At which biaxial strain in the (0001) plane does the band gap of ScAu2BiO4 (P-3m1) reach 1.44 eV, within 0.01 eV? This section answers the question with r2SCAN calculations in VASP. Calculations are available only at -1.5, -0.75, 0, +0.75 and +1.5 %.

The search starts at 0 %, where the result is 1.47 eV. This is too high, and a single run does not show which direction lowers it, so a second run is made at −1.5 %. It gives 1.58 eV.

A straight line through the last two runs reaches the target at about +0.41 %. The nearest available setting is +0.75 %, which gives 1.42 eV. Between 0 % and +0.75 % no further setting is available, and neither of their results lies within the tolerance of the target value. The target, 1.44 eV, would be reached at about +0.45 % on a straight line between them. The closest result is that of +0.75 %, 1.42 eV.